Finding the biaxial strain in the (0001) plane that gives CaAlSi (P-6m2) a chosen minimum optical phonon frequency

This search asks which biaxial strain in the (0001) plane gives CaAlSi (P-6m2) a minimum optical phonon frequency of 104 cm⁻¹, with a tolerance of 1 cm⁻¹. The answer comes from a series of calculations with PBE in Quantum ESPRESSO. Only 0, +0.5, +1 and +1.5 % are available as settings for the runs, and any answer must be chosen from among them.

The first run is made at 0 % and gives a value of 101 cm⁻¹.

Since the first run sat at the edge of the available settings and its value was too low, all remaining candidates lie on one side. Of these, +0.5 % comes next, and it gives 104 cm⁻¹.

This is close enough to 104 cm⁻¹ to count as a match, so no further runs are needed. In total we made two runs.